The elastic constant C12 of crystals of space group P-6m2 and the search for a target value

The task here is to find, among 13 crystals of space group P-6m2, a crystal whose elastic constant C12 is 128.2 GPa within 6.0 GPa. Each candidate is calculated in turn with MACE-MPA-0 in MACE 0.3.16.

The table below lists the mean nearest-neighbour distance of each candidate, as known from earlier calculations.

```
candidate   mean nearest-neighbour distance (Å)
Y2Te2S                                    2.928
ZrMoCS                                    2.304
Li2NbCuO4                                 1.992
CoRu2Mo                                   2.600
Ti4AlCdC2                                 2.321
AlCu6Rh                                   2.596
InNi2Ag                                   2.604
LuZrHf2                                   3.178
La2CuAgSi2                                2.744
Na2SnPbO4                                 2.188
Hf6AlSiC4                                 2.373
Co6RuW                                    2.506
ZrHfN2                                    2.278
```

We know from earlier results that, within crystals of space group P-6m2, a larger mean nearest-neighbour distance usually comes with a lower elastic constant C12, and we let this guide the choice.

Our first calculation is for Li2NbCuO4, and the result is 194.1 GPa. The result lies above the target, and we therefore turn to a crystal with a larger mean nearest-neighbour distance: Hf6AlSiC4, whose mean nearest-neighbour distance is 2.373 Å. It gives 104.6 GPa. If the value changed linearly with the mean nearest-neighbour distance, the target would lie at about 2.273 Å. Of the candidates still open, ZrHfN2 (2.278 Å) is the closest, and it gives 138.9 GPa. The linear estimate from the last two results is a mean nearest-neighbour distance of about 2.308 Å. Among the remaining crystals, ZrMoCS, with 2.304 Å, is nearest, and its value is 123.6 GPa. This crystal therefore meets the target of 128.2 GPa within the tolerance, and the search ends after four runs.